To find the biaxial strain in the (001) plane at which LaGdCuO4 (I4mm) has a volume per atom of 14.119 Å³ (within 0.030 Å³), calculations were run with PBE using VASP 6.6.1. Calculations exist at -1.5, -0.75, 0, +0.75 and +1.5 %. Settings in between were not run.

Starting at -0.75 %, the calculation gives 13.677 Å³. The value so far is too low. Since stretching a crystal usually gives it more volume, the next run uses +0.75 %, which gives 13.976 Å³.

Drawing a straight line through the last two results puts the target near +1.47 %. The closest setting that can be used is +1.5 %, and it gives 14.130 Å³. The result is within the tolerance, so the search stops here.

Below, the runs described in this section are gathered in one table, kept in the order in which they were made.

| strain (%) | volume per atom (Å³) |
|---|---|
| -0.75 | 13.677 |
| 0.75 | 13.976 |
| 1.5 | 14.130 |